The question here is which biaxial strain in the (11-20) plane brings the mean nearest-neighbour distance of TaB2 (P6/mmm) to 1.988 Å, with a tolerance of 0.004 Å. The runs were done with PBEsol in the unnamed code. We can run the calculations at -3, -2, -1 and 0 %, and at no other settings.

The first run, at -3 %, gives 1.934 Å. The current result is too low. We know that stretching a crystal usually moves its atoms apart, so we move to -2 %, and the value there is 1.955 Å. A linear estimate from the last two runs puts the target near -0.4 %. We run at 0 %, the closest setting available, and get 1.996 Å. With the target between the results at -2 % and 0 %, we choose -1 % next and obtain 1.975 Å. There is no setting that works here. The target of 1.988 Å falls between the results for -1 % and 0 %, two neighbouring settings, and both miss it by more than the tolerance. 0 % is nearer, at 1.996 Å. A straight-line estimate gives about -0.4 %.